We want the maximum zone-centre phonon frequency without LO shift of ScInN2 (R-3m) to be 587.63 cm⁻¹, within 2.00 cm⁻¹. The question is which biaxial strain in the (0001) plane gives this. Calculations with PBE in VASP answer it. A calculation is possible at -2, -1, 0, +1 and +2 %, but at no other setting.

We start at -1 %. The result is 575.43 cm⁻¹.

The value is below the target. We do not yet know the direction. A second run at -2 % gives 587.45 cm⁻¹.

The result lies within the tolerance. We are done after two runs.